Finding the strain along [110] under uniaxial stress at which the mean nearest-neighbour distance of Cs2LiYCl6 (Fm-3m) is 2.7934 Å, within 0.0004 Å, took several PBEsol calculations in the unnamed plane-wave code, which I describe below. I should add that I can only run the calculations at -1, 0, +1 and +2 % and at nothing in between.

The first run, at 0 %, gave 2.7927 Å. The value so far was too low, and since stretching a crystal usually moves its atoms apart, the next setting had to lie on the side that corrects this. I chose +1 %, which gave 2.7937 Å. Since this lies within the tolerance, the search was complete after two runs.